# Finding the share of As replaced by P that gives AlAsO4 (P3_121) a target lattice parameter c

At which share of As replaced by P does the lattice parameter c of AlAsO4 (P3_121) reach 11.222 Å, within 0.020 Å? Calculations with PBEsol in Quantum ESPRESSO answer this. Calculations can only be carried out at the following settings: 0, 33.3, 66.7 and 100 %.

A first run is made at 100 %, and it gives 11.023 Å.

Next comes 33.3 %, which gives 11.227 Å. It is chosen because the first run, made at the extreme setting, gave a value that was too low, so only settings on the opposite side are left to try. This is within the tolerance of the target, so the search ends here.